### A screen of crystals that contain arsenic by shear modulus

Which of 9 crystals that contain arsenic has a shear modulus of 16.5 GPa, within 0.9 GPa? This is answered by calculating the shear modulus of one candidate at a time, with PET-OMAD-S in UPET. Earlier calculations give the mean nearest-neighbour distance for every candidate, as shown in the following table.

```
candidate      structure  mean nearest-neighbour distance (Å)
Al4GaIn5As6P4         Pm                               2.4528
La2AsP            P4/mmm                               3.0378
AlB2As3            I-4m2                               2.1614
In3AgSbAsSe2        Pmm2                               2.6488
GaIn2AsP2             Cc                               2.4364
In2SbAs             Pmm2                               2.6955
AlIn2AsP2          I-4m2                               2.4841
AlGaIn2AsP3           Cm                               2.4172
Al4AsP3              R3m                               2.3772
```

Among crystals that contain arsenic, earlier results suggest that the shear modulus mostly falls as the mean nearest-neighbour distance rises. The search uses this to choose the next candidate.

First, AlIn2AsP2 is calculated. Its shear modulus is 30.6 GPa. That is above the target. The next candidate therefore has a larger mean nearest-neighbour distance: In3AgSbAsSe2, at 2.6488 Å, which gives 17.0 GPa. This crystal meets the target of 16.5 GPa, which ends the search.